We want the pressure at which InN (zinc blende) has a lattice parameter a of 4.989 Å. A tolerance of 0.008 Å is allowed. The runs use B3LYP in VASP 6.6.1. The setting is limited to a fixed set. It can take 0, 5, 10 and 15 GPa, and nothing in between.

The first run is at 15 GPa. It gives 4.891 Å.
The current result is too low. We know that pressure usually shortens the lattice parameters. So we move to 10 GPa. The result there is 4.933 Å.
Draw a straight line through the last two points. It hits the target near 3.3 GPa. The next run is at 5 GPa and gives 4.984 Å.
This meets the target of 4.989 Å. The search took three runs.